Sought is a crystal among 10 crystals of three elements whose maximum zone-centre phonon frequency without LO shift lies within 20 cm⁻¹ of 151 cm⁻¹. Calculations use PBEsol in the unnamed code, one candidate after another. Earlier calculations give the following values of bulk modulus for the candidates.

```
candidate  structure  bulk modulus (GPa)
Ti4MoN5         C2/m              309.63
ZnCuS2         P-4m2               86.24
Al5InP6         C222               83.40
ScAlN2          R-3m              231.67
NbAlCu2       P4/mmm              161.03
NbAl2Ru        I-4m2              180.91
InCuPd2         P3m1              138.85
ThInTe        P4/nmm               74.88
InNiAu2       P4/mmm              155.05
TiMoSi          Fmmm              202.10
```

Among crystals of three elements, a higher bulk modulus has mostly gone with a higher maximum zone-centre phonon frequency without LO shift in earlier results, so the search uses this as a guide.

Candidate one, Al5InP6, has a maximum zone-centre phonon frequency without LO shift of 442 cm⁻¹.

To bring the value down, ThInTe is taken next, since its bulk modulus is lower (74.88 GPa). The result is 153 cm⁻¹.

The search therefore ends here, after two runs, with the crystal that reaches 151 cm⁻¹.